This search looks for the biaxial strain in the (0001) plane at which BN (P6_3/mmc) reaches a minimum direct gap of 3.51 eV, within 0.01 eV. I ran the calculations with LDA (VWN) in FLEUR MaX-R8.1. All structures used here had first been relaxed with rev-vdW-DF2. Only the settings -1.5, -0.75, 0, +0.75 and +1.5 % are open to me for calculations.

I began with a run at 0 %, which gave 3.39 eV. The value is below the target. To find the direction, I tried +0.75 %, which gave 3.34 eV. From a straight line through the last two runs I expected the target near −1.80 %. The run at −1.5 %, the nearest setting, gave 3.51 eV. The result lies within the tolerance of the target, so no further runs are needed.